For Ga5InN6 (P31m), the biaxial strain in the (10-10) plane was sought at which the band gap equalled 2.256 eV to within 0.020 eV. All runs used HSE06@PBE in GPAW. The geometries used were taken from prior relaxations with PBEsol. Runs were possible only at -2, -1, 0, +1 and +2 %.

The starting point was 0 %. The result was 2.596 eV. The result exceeded the target, and a single run did not show which way to go. A second run at -2 % gave 2.717 eV.

Reversing direction after the wrong step, a run at +1 % yielded 2.428 eV. A linear estimate from the last two results put the target at about +2.8 %. The run was made at +2 %, the closest setting, and gave 2.253 eV. That value lay within the tolerance, and the search was closed.